**Finding a crystal with a set density among crystals that contain silicon**

Which of 11 crystals that contain silicon has a density of 10.71 g/cm³, to within 0.20 g/cm³? We calculate the density with PBEsol in VASP 6.6.1, one candidate at a time. We start from the mean atomic mass of the candidates, known in advance and given in the following table.

<table>
<tr><th>candidate</th><th>structure</th><th>mean atomic mass (u)</th></tr>
<tr><td>CoPdSi4</td><td>I4_1/amd</td><td>46.28</td></tr>
<tr><td>Zn2Cu4SiGeSe8</td><td>Amm2</td><td>69.84</td></tr>
<tr><td>Al2SiGeO7</td><td>Cm</td><td>24.24</td></tr>
<tr><td>Ti3NbSi4Ge4</td><td>C2</td><td>53.28</td></tr>
<tr><td>HfSiGeSnS8</td><td>P2</td><td>54.53</td></tr>
<tr><td>TaWSi2Ge2</td><td>C2</td><td>94.37</td></tr>
<tr><td>ZrTi2NbSi4</td><td>Pmm2</td><td>49.03</td></tr>
<tr><td>Si3Sb4</td><td>Fd-3m</td><td>81.61</td></tr>
<tr><td>CoNi3Pt2Si6</td><td>P4mm</td><td>66.14</td></tr>
<tr><td>ZrSi5SnC5</td><td>P3m1</td><td>34.20</td></tr>
<tr><td>Si9Sn</td><td>I-4m2</td><td>37.15</td></tr>
</table>

For crystals that contain silicon, earlier results suggest that mean atomic mass and density mostly rise together. A candidate with a higher mean atomic mass is therefore likely to have a higher density, and we choose accordingly.

First we calculate CoNi3Pt2Si6 and find 8.86 g/cm³. Since we are below the target, we choose a crystal with a higher mean atomic mass. Si3Sb4, at 81.61 u, gives 5.25 g/cm³. The result for Si3Sb4 moved away from the target, against the rule of thumb, so the mean atomic mass is not all that counts. We continue the search. We fall short of the target, so the next candidate is TaWSi2Ge2, with a higher mean atomic mass of 94.37 u. Its result is 10.64 g/cm³. That is close enough to the target of 10.71 g/cm³, so this crystal is our answer.